## Adjusting pressure to set the lattice parameter b of CoCuAg2 (Pmm2)

Target: a lattice parameter b of 4.4259 Å (tolerance 0.0070 Å) for CoCuAg2 (Pmm2), adjusted through the pressure. Method: EAM, LAMMPS. Calculations are available only at 0, 3, 6, 9 and 12 GPa.

A first run was made at 6 GPa. It gives 4.3910 Å. The result is too low. The side of the next step is fixed by the fact that pressure usually shortens the lattice parameters, and the run at 3 GPa gave 4.4266 Å. The deviation from the target of 4.4259 Å is within the tolerance, and the search ends after two runs.